### Finding the strain along [010] under uniaxial stress that gives Na2Bi2SeS3 (Imm2) a target minimum direct gap

We look for the strain along [010] under uniaxial stress at which Na2Bi2SeS3 (Imm2) has a minimum direct gap of 0.86 eV, within 0.01 eV, using PBE calculations in CP2K. Calculations are available only at the following settings: -3.6, -2.4, -1.2 and 0 %.

A first calculation at 0 % yields 0.88 eV.

Starting at an extreme setting gave a value above the target. The remaining candidates therefore all lie on one side, and -2.4 % is tried next. The result is 0.75 eV.

With the target between the values at -2.4 % and 0 %, the setting -1.2 % is tried. It yields 0.86 eV.

The search is complete, since the result now meets the target of 0.86 eV within the tolerance. It used three runs.